### Share of Sn replaced by Ge needed for a given volume per atom in SnO2 (rutile)

Which share of Sn replaced by Ge gives SnO2 (rutile) a volume per atom of 11.259 Å³, within 0.100 Å³? Runs with SevenNet-l3i5 in SevenNet 0.13.0 settle it. Runs are possible only at the following settings: 0, 25, 50, 75 and 100 %.

The search starts at 25 %, with a result of 11.906 Å³. Too high. One point gives no direction, so the next run is at 0 %, with 12.611 Å³.

A straight line through the last two runs reaches the target at about 48 %. The nearest available setting is 50 %, which gives 11.222 Å³. Close enough to the target. Search finished after three runs.